Tuning the volume per atom of Ba2ZrTiS6 (P-3m1) by biaxial strain in the (11-20) plane

For Ba2ZrTiS6 (P-3m1), at which biaxial strain in the (11-20) plane does the volume per atom come to 22.58 Å³ within 0.06 Å³? This is settled by PBEsol calculations in GPAW 26.7.0. The set-up allows -3.6, -2.4, -1.2 and 0 % only, so any answer has to come from one of these.

At 0 % the calculation returns 23.36 Å³.

Because stretching a crystal usually gives it more volume, and the current value is too high, -2.4 % is the setting to try next. It gives 22.58 Å³. That is near enough to 22.58 Å³. Search finished after two runs.